Which of the crystals of space group P-6m2 has the wanted mean nearest-neighbour distance

Among 11 crystals of space group P-6m2, one is wanted with a mean nearest-neighbour distance of 2.55 Å, give or take 0.05 Å. The mean nearest-neighbour distance comes from PET-MAD-S 1.6 calculations in UPET 0.3.1, run for one candidate at a time.

Each candidate's mean atomic mass is already available, as listed here.

| candidate | mean atomic mass (u) |
|---|---|
| Ru9Mo | 100.6 |
| Ag3Pd | 107.5 |
| Y2Cl3F3 | 42.6 |
| Ba6NaSc | 111.5 |
| Sc2TaBiN4 | 67.0 |
| Na8InHg3Pb4 | 108.1 |
| CsSr2AsI2 | 106.1 |
| BaInPt | 149.1 |
| HfNbP2 | 83.3 |
| Ti2P4S | 36.0 |
| WMoN2 | 77.0 |

The choice here is guided by earlier results for crystals of space group P-6m2, where a higher mean atomic mass has mostly come with a larger mean nearest-neighbour distance.

The first candidate is CsSr2AsI2, and its mean nearest-neighbour distance comes out as 3.38 Å. That is too high, so the next candidate has a lower mean atomic mass: Sc2TaBiN4, with 67.0 u. It gives 2.24 Å. A linear estimate from the last two results points to a mean atomic mass of about 77.6 u. WMoN2, at 77.0 u, is the nearest of those left, and its result is 2.17 Å. WMoN2 breaks the rule of thumb, moving away from the target. So the mean atomic mass is only a rough guide, and the search goes on from here. To bring the value up, a crystal with a higher mean atomic mass is needed. Ru9Mo, with a mean atomic mass of 100.6 u, gives 2.65 Å. That is above the target. Next comes HfNbP2, with a lower mean atomic mass of 83.3 u, and it gives 2.54 Å. This is the crystal that was being looked for, so the search ends here.